### Screening films that contain lanthanum for a target ionisation energy

To find an ionisation energy of 5.5 eV, within 0.1 eV, among 15 films that contain lanthanum, we calculate the ionisation energy of single candidates in turn, with PBE in VASP 6.6.1. Earlier calculations give the following values of band gap for the candidates.

| candidate | crystal structure | film | band gap (eV) |
|---|---|---|---|
| LaAl2BiO6(100) | I-42m | 5.4 Å | 3.353 |
| LaTiTaO6(11-20) | P312 | 10.5 Å | 2.845 |
| LaSeBr(010) | Pnma | 9.0 Å | 2.069 |
| LaAgSO(100) | P4/nmm | 8.2 Å | 1.374 |
| LaCuSO(100) | P4/nmm | 4.0 Å | 1.341 |
| BaLaGaO4(100) | I4mm | 7.9 Å | 2.109 |
| LaInCu2O4(010) | C2/m | 3.6 Å | 1.645 |
| LaNO4(110) | I4_1/amd | 7.5 Å | 3.050 |
| La2ZnP2Te(11-20) | P-6m2 | 4.6 Å | 1.233 |
| La2NiSnO6(010) | P2_1/c | 8.7 Å | 0.701 |
| LaAsO3(001) | P2_1/m | 6.1 Å | 3.061 |
| LaOF(110) | half-Heusler | 4.1 Å | 3.984 |
| LaVO4(100) | I4_1/amd | 3.8 Å | 3.396 |
| LaYSc2In2N6(110) | – | 10 Å, La at the surface | 0.479 |
| LaNbO4(001) | I4_1/a | 11.7 Å | 3.899 |

For films that contain lanthanum, earlier results suggest that band gap and ionisation energy mostly rise together. A candidate with a larger band gap is therefore likely to have a higher ionisation energy, and we choose accordingly.

First we calculate LaTiTaO6(11-20) and find 6.7 eV. The result is above the target. We therefore try LaInCu2O4(010), with a smaller band gap of 1.645 eV, and obtain 4.9 eV. A straight line through the last two results puts the target at a band gap of about 2.045 eV. Among the crystals left, LaSeBr(010) comes nearest, with 2.069 eV, and it gives 6.3 eV. The search stops here without finding the crystal. The rule we followed, together with what we have computed, points to a band gap between 1.645 eV and 2.069 eV, but no candidate left to try has a value there. Of the crystals examined, LaInCu2O4(010) came nearest, with 4.9 eV.